A target transverse speed of sound among crystals of three elements

Which of 14 crystals of three elements has a transverse speed of sound of 2.6 km/s, within 0.1 km/s? Candidates are calculated one at a time with GAM in VASP.

Known volumes per atom of the candidates, taken from earlier calculations:

| candidate | structure | volume per atom (Å³) |
|---|---|---|
| Mg6Se5S | C2/m | 20.91 |
| IrGeP | Pmn2_1 | 16.03 |
| SrIrAs | P6_3/mmc | 24.20 |
| TaAl3Ni2 | P4/mmm | 13.47 |
| Be3CuS4 | P-43m | 15.83 |
| SrCa2Te3 | P-3m1 | 36.16 |
| NiPt2Sn | P4/mmm | 15.61 |
| SrRhAs | P6_3/mmc | 24.24 |
| NbAl3Ni2 | P4/mmm | 13.50 |
| SrB2C2 | I4/mcm | 11.96 |
| AgPN2 | I-42d | 11.49 |
| Mg4Se3S | P-43m | 26.27 |
| Al2CoNi | Heusler | 11.87 |
| SrCa2S3 | P-3m1 | 25.17 |

Among crystals of three elements, a larger volume per atom has mostly gone with a lower transverse speed of sound in earlier results, so the choice is made with that in mind.

First candidate: NbAl3Ni2, with a transverse speed of sound of 4.0 km/s.

The result lies above the target, so the search moves to a larger volume per atom. SrCa2S3, at 25.17 Å³, gives 3.5 km/s.

Above target, so the next pick is SrCa2Te3, whose volume per atom, 36.16 Å³, is larger. Result: 2.2 km/s.

With the value too low, Mg4Se3S comes next for its smaller volume per atom of 26.27 Å³, and it gives 2.6 km/s.

That matches the target within tolerance, and the search ends with this crystal.